The aim was to find the pressure at which the maximum zone-centre phonon frequency without LO shift of InSe (R3m) reached 242.9 cm⁻¹, within 1.0 cm⁻¹. This was answered with rev-vdW-DF2 calculations in Quantum ESPRESSO 7.5. No runs were possible between or beyond the listed settings, which were 0, 2, 4 and 6 GPa.

The run at 0 GPa came first and gave 217.2 cm⁻¹. With the first run already at the end of the available settings and its result too low, only one side was left to search. The run at 2 GPa followed and gave 226.7 cm⁻¹. A linear estimate from the last two runs put the target at about 5.4 GPa. The run was made at 6 GPa, the nearest available, and gave 243.2 cm⁻¹. With this the target was reached within the tolerance. The search took three runs in total.